# Which biaxial strain in the (0001) plane gives Al2PN (P3m1) the wanted volume per atom

Runs with r2SCAN in VASP 6.6.1 determine at which biaxial strain in the (0001) plane the volume per atom of Al2PN (P3m1) equals 14.385 Å³, within 0.070 Å³. Only the settings -4.5, -3, -1.5 and 0 % are available for runs.

The first run, at 0 %, gives 14.939 Å³. The value so far is too high. Since stretching a crystal usually gives it more volume, the search moves to −3 %, which gives 14.252 Å³. Since the runs at −3 % and 0 % bracket the target, we try −1.5 % in between and obtain 14.595 Å³. The target of 14.385 Å³ lies between the results for −3 % and −1.5 %, which are neighbouring settings, but neither result falls within the tolerance. The closest is −3 %, with 14.252 Å³. A straight line between the two results reaches the target at about −2.4 %.